### Search over share of Cu replaced by Mn for a target net spin moment per atom in CuO (P4_2/mmc)

Goal: find the share of Cu replaced by Mn at which CuO (P4_2/mmc) has a net spin moment per atom of 0.5 μB within 0.1 μB, using WC calculations in SIESTA. All crystal structures had been relaxed with r2SCAN before these calculations. Sampling is restricted to 25, 50, 75 and 100 %, with nothing in between.

A first calculation at 50 % returns 0.9 μB. Since the value is too high and a single run cannot tell the direction, 75 % is tried next, giving 1.3 μB. From the last two results, a straight line suggests roughly 25 %. The nearest choice is 25 %, which gives 0.4 μB. The target of 0.5 μB is met within the tolerance, and the search is complete after three runs.